Which of 15 crystals that contain selenium has a volume per atom of 27.804 Å³, within 0.400 Å³? The volume per atom is calculated with MACE-MPA-0 in MACE, one candidate at a time. For every candidate the mean atomic mass is available beforehand:

| candidate | structure | mean atomic mass (u) |
|---|---|---|
| Sn2Pb3SeS4 | Cm | 106.62 |
| NaSbTeSe | R3m | 87.83 |
| CdCuAgGeSe4 | I-4 | 84.04 |
| Ga2Ag2TeSe3 | C2 | 89.96 |
| Mg2Zn3Se5 | R3m | 63.96 |
| Sr3Ga2Se6 | I4/mmm | 79.65 |
| ScGe2Bi3Te4Se4 | Pmm2 | 117.39 |
| Be2Cd4Se3S3 | P3m1 | 66.73 |
| CdCu2SiTe3Se | Cm | 91.17 |
| Na2Bi2SeS3 | Imm2 | 79.89 |
| ZnHg3Se4 | Cm | 122.88 |
| MgSe | rock salt | 51.64 |
| HfZnCu2Se4 | I-4 | 85.86 |
| Mg3SeS2 | P-3m1 | 36.00 |
| MgCdSn8Se10 | P3m1 | 93.81 |

In earlier results for crystals that contain selenium, those whose mean atomic mass is higher mostly have a larger volume per atom. The selection follows this rule, restricted to crystals that contain selenium.

The search begins with ScGe2Bi3Te4Se4, whose volume per atom comes out at 30.791 Å³. Above target, so a lower mean atomic mass is needed. MgCdSn8Se10, at 93.81 u, gives 32.822 Å³. MgCdSn8Se10 goes against the expected trend and lands further from the target. The mean atomic mass alone does not decide, and the search goes on. The next candidate, Mg2Zn3Se5, has a lower mean atomic mass of 63.96 u and gives 25.114 Å³. A straight line through the last two results puts the target at a mean atomic mass of about 74.38 u. Sr3Ga2Se6 comes nearest among those left (79.65 u) and gives 27.913 Å³. This crystal is the one sought, and the search ends after four runs.